Using PBEsol in Quantum ESPRESSO, we search for the strain along [110] under uniaxial stress that brings the Young's modulus of GaAlN2 (P4/mmm) to 431 GPa, accepting any result within 1 GPa. The setup allows runs at -1.5, -0.75, 0, +0.75 and +1.5 % only, and nothing in between.

A first run at 0 % yields 441 GPa. This is too high. A single run says nothing about which way the value moves, so we tried -0.75 % as well and got 446 GPa. The last two runs define a straight line that crosses the target at about +1.50 %. At +1.5 %, the closest setting we can use, the result is 431 GPa. The value is within the tolerance, and we stopped the search at this point, after three runs in total.